The question was at which share of Se replaced by S the lattice parameter b of InSe (C2/m) would be 4.513 Å, with a tolerance of 0.010 Å. It was answered by runs with rev-vdW-DF2 in VASP. The runs were restricted to the following settings: 0, 25, 50, 75 and 100 %.

The search began at 100 %, where the calculation gave 4.336 Å. The first run, at an extreme setting, had fallen short of the target. With only one direction open, 75 % came next. Its result was 4.439 Å. From the last two runs, a linear estimate placed the target at roughly 57 %. The nearest setting available was 50 %, which gave 4.517 Å. The result lay within the tolerance around the target of 4.513 Å, so no further run was made.